Searching point defects in crystals that contain germanium for a target maximum gap near the Fermi level

To determine which of 15 point defects in crystals that contain germanium has a maximum gap near the Fermi level of 0.7 eV (tolerance 0.1 eV), successive LDA calculations were performed in GPAW, one candidate at a time.

Prior calculations have established the distance to the site's neighbours of all the candidates, and we summarise them as follows.

| candidate | crystal structure | defect | mean distance to neighbours (Å) |
|---|---|---|---|
| Si9Ge3N16 | P1 | O-doped, cell of 28 atoms | 1.816 |
| NaGe3P3 | Pmc2_1 | Ca-doped, cell of 28 atoms | 2.930 |
| SrLi2GeS4 | I-42m | Ga-doped, +0.8% biaxial strain in the (001) plane, cell of 32 atoms | 2.265 |
| Si3Ge | P3m1 | Al-doped, cell of 36 atoms | 2.419 |
| TiGeC2 | P6_3mc | In-doped, cell of 32 atoms | 2.165 |
| MgGeN2 | Pna2_1 | O-doped, cell of 32 atoms | 2.003 |
| Cu2GePbS4 | I-4 | 25% Pt, −1.2% biaxial strain in the (001) plane | 2.429 |
| Si5GeN8 | Pm | S-doped, cell of 42 atoms | 2.102 |
| Si7Ge3 | Cm | As-doped, cell of 30 atoms | 2.420 |
| Si2Ge | P3m1 | As-doped, cell of 36 atoms | 2.434 |
| Ge5SnN8 | R-3m | C-doped, cell of 28 atoms | 2.032 |
| Si3Ge3N8 | R3 | In-doped, cell of 28 atoms | 2.036 |
| GeC7 | P-43m | Ca-doped, cell of 64 atoms | 2.015 |
| GeSb2Te2S2 | – | 12.5% Sn, sheet | 2.714 |
| Si9Ge | R3m | Al-doped, cell of 40 atoms | 2.411 |

Among point defects in crystals that contain germanium, earlier results show that a larger distance to the site's neighbours generally goes with a smaller maximum gap near the Fermi level. This trend guided the choice of candidates.

1. The first candidate, As-doped Si2Ge, gave a maximum gap near the Fermi level of 0.2 eV.
2. Since the value was too low, Al-doped Si9Ge was calculated next, its distance to the site's neighbours of 2.411 Å being smaller. The result was 0.3 eV.
3. To raise the value, a candidate with a smaller distance to the site's neighbours was selected. In-doped TiGeC2, with 2.165 Å, gave 0.7 eV.

This crystal thus satisfies the target of 0.7 eV and concludes the search.